The question here is at which biaxial strain in the (0001) plane the minimum direct gap of WMoSeS3 (P3m1) reaches 1.35 eV, within 0.02 eV. Calculations with rev-vdW-DF2 in VASP 6.6.1 are used to answer it. Only the settings -1, 0, +1 and +2 % can be used for the calculations.

A first run at +1 % gives 1.46 eV. The result is too high. To see which way to move, a second run is made at +2 %, giving 1.34 eV. The value falls within the tolerance of the target, which completes the search in two runs. An interpolation between the runs gives about +1.92 % as the setting for exactly 1.35 eV.